Adjusting the pressure to obtain a given density in Ir2Si (P6_3/mmc)

I looked for the pressure at which the density of Ir2Si (P6_3/mmc) reaches 17.249 g/cm³, within 0.050 g/cm³, by calculating it with PBEsol in VASP. Only 0, 5, 10 and 20 GPa can be used as settings.

A first run at 0 GPa results in 16.879 g/cm³. I found the value to be too low. As pressure raises the density, the next setting to try was 10 GPa, and it gave 17.398 g/cm³. A straight line through the last two runs reaches the target at about 7.1 GPa. The nearest available setting is 5 GPa, which gives 17.145 g/cm³. Between the neighbouring settings 5 GPa and 10 GPa the result crosses the target of 17.249 g/cm³, but neither run falls within the tolerance. Of the two, 5 GPa is closer, at 17.145 g/cm³. Interpolating linearly, I estimate that the target would be reached at about 7.1 GPa.

The following table gives the complete sequence of runs described above.

```
pressure (GPa)  density (g/cm³)
0                        16.879
10                       17.398
5                        17.145
```